Which of 10 films with (11-20) faces reaches a surface energy of 1.6 J/m² within 0.1 J/m²? I address this with PBEsol calculations in GPAW, one candidate after another.

Earlier calculations give the mean nearest-neighbour distance for each candidate, as summarised below.

```
candidate,crystal structure,film,mean nearest-neighbour distance (Å)
LiInTe2(11-20),P3m1,6.8 Å,2.6947
GaInTe2(11-20),R-3m,8.5 Å,2.7926
Cd2TeSe(11-20),R3m,11.1 Å,2.6410
InAuSb2(11-20),P3m1,4.3 Å,2.6615
Pb2TeS(11-20),P3m1,8.6 Å,2.8333
AlBN2(11-20),P3m1,5.7 Å,1.5481
MgZnO2(11-20),R-3m,4.5 Å,2.0090
AlAgTe2(11-20),P3m1,4.4 Å,2.5726
GeSnPbC(11-20),R3m,4.1 Å,2.2520
ZnAl4Pd(11-20),R-3m,4.2 Å,2.5174
```

In earlier results for films with (11-20) faces, candidates with a larger mean nearest-neighbour distance mostly showed a lower surface energy. I choose the next candidate accordingly.

I begin with GaInTe2(11-20) and find a surface energy of 0.3 J/m². The result falls short of the target. I therefore choose MgZnO2(11-20), whose mean nearest-neighbour distance is smaller at 2.0090 Å, and obtain 2.0 J/m². A linear estimate from the last two points gives a mean nearest-neighbour distance of about 2.1934 Å. I therefore calculate GeSnPbC(11-20), with 2.2520 Å the closest remaining, and get 0.6 J/m². I stopped the search once no untried candidate remained with mean nearest-neighbour distance between 2.0090 Å and 2.2520 Å, the range implied by my results and by the search rule. In total I made three runs. The closest I came was MgZnO2(11-20)'s 2.0 J/m².